# Screening crystals that contain indium by density

Which of 13 crystals that contain indium has a density of 9.86 g/cm³, within 0.20 g/cm³? We calculate the density with HSE06 in the unnamed code, one candidate at a time.

The table gives the known mean atomic mass of each candidate.

| candidate | structure | mean atomic mass (u) |
|---|---|---|
| MgInAgSe3 | Cm | 80.7 |
| K2GaInS4 | I-4 | 48.9 |
| Al2In3Sb5 | R3m | 100.7 |
| ScIn3N4 | P-43m | 55.7 |
| InAu6Bi5 | R32 | 195.1 |
| Ba2Al3InO8 | P3 | 42.7 |
| InPd4Sn2Sb | I4/mmm | 112.5 |
| InNiCuPd | Pmmm | 85.9 |
| InAuSn | half-Heusler | 143.5 |
| InAuSe2 | R-3m | 117.4 |
| InCuPd2 | I4/mmm | 97.8 |
| InBr | Cmcm | 97.4 |
| Ga3In5Sb8 | I-4m2 | 109.8 |

Earlier results for crystals that contain indium show a trend: the mean atomic masses and densities mostly rise together. This trend steers the choice of the next candidate. The first calculation treats InAuSe2 and yields 8.81 g/cm³. The result stays under the target. The next candidate, InAuSn, has a higher mean atomic mass (143.5 u) and gives 9.74 g/cm³. That is within the tolerance, so this crystal is the one sought. The search stops here.